We want a crystal with a minimum direct gap of 2.599 eV, give or take 0.090 eV, from a set of 12 crystals that contain cadmium. Each candidate gets its own LDA calculation in Elk 10.4.9. Relaxation of the structures was done separately, with PBE.

The mean atomic mass of every candidate is already known and listed below.

<table>
<tr><th>candidate</th><th>mean atomic mass (u)</th></tr>
<tr><td>CdPbSe2 (R-3m)</td><td>119.39</td></tr>
<tr><td>MgCdSe2 (P3m1)</td><td>73.66</td></tr>
<tr><td>CsCdF3 (cubic perovskite)</td><td>60.46</td></tr>
<tr><td>CdSe (zinc blende)</td><td>95.69</td></tr>
<tr><td>ZnCd2Se3 (I-4m2)</td><td>87.85</td></tr>
<tr><td>Al2CdS4 (I-4)</td><td>42.09</td></tr>
<tr><td>MgCdO2 (P3m1)</td><td>42.18</td></tr>
<tr><td>GaCdS2Cl (P2/m)</td><td>56.34</td></tr>
<tr><td>CdF2 (P4_2/mnm)</td><td>50.14</td></tr>
<tr><td>CdTe (zinc blende)</td><td>120.00</td></tr>
<tr><td>CdSe (wurtzite)</td><td>95.69</td></tr>
<tr><td>SrCd2P2 (P-3m1)</td><td>74.88</td></tr>
</table>

We can use a trend seen before in crystals that contain cadmium: a higher mean atomic mass mostly comes with a smaller minimum direct gap. It points to the next candidate.

We start with CdPbSe2 and get 0.609 eV. The result is too low. We move to MgCdSe2, whose mean atomic mass is lower at 73.66 u, and get 1.037 eV. The last result sits below the target. Next comes MgCdO2, with its lower mean atomic mass of 42.18 u, and it gives 0.719 eV. This time the mean atomic mass misled, and the result for MgCdO2 moved away from the target. The search goes on. Since the result is too low, we turn to Al2CdS4, which has a lower mean atomic mass (42.09 u). It gives 2.538 eV. This is the one. No further candidates are needed.